Searching crystals that contain oxygen for a target minimum direct gap

Among 8 crystals that contain oxygen, we want one whose minimum direct gap comes to 5.5 eV, within 0.1 eV. Calculations run one candidate at a time with HSE06+D3(BJ)-ATM in the unnamed code. Before these calculations, all structures were relaxed with PBEsol. For every candidate, the mean atomic mass is known in advance. Here they are:

\begin{tabular}{lr}
\hline
candidate & mean atomic mass (u) \\
\hline
Al2O3 (Pbcn) & 20 \\
In2O3 (Pbcn) & 56 \\
ScZnAlO4 (R3m) & 29 \\
CuScO2 (R-3m) & 35 \\
Ga2O3 (Pbcn) & 37 \\
SiGeN2O (Cc) & 29 \\
Sc2O3 (Pbcn) & 28 \\
YNbO4 (P2\_1) & 41 \\
\hline
\end{tabular}

Earlier results for crystals that contain oxygen show that those with a higher mean atomic mass mostly have a smaller minimum direct gap, which helps choose where to look next. The search begins with CuScO2. Its minimum direct gap is 3.6 eV. Below the target. Sc2O3 has a lower mean atomic mass, 28 u, and gives 5.5 eV. So this is the one, and no further candidates need checking.